# Dependence of the density of PbTiO3 (I4/m) on the biaxial strain in the (110) plane

This section determines the biaxial strain in the (110) plane that brings the density of PbTiO3 (I4/m) to 7.046 g/cm³, to within 0.010 g/cm³, using PBEsol as implemented in VASP. Calculations are available only at the settings -1, 0, +1 and +2 %.

The initial run is made at 0 % and gives 6.954 g/cm³. It is established that stretching a crystal usually lowers its density. Since the value so far is too low, the search moved to -1 %, where the calculation gave 7.046 g/cm³. The result falls within the tolerance, which ends the search after two runs.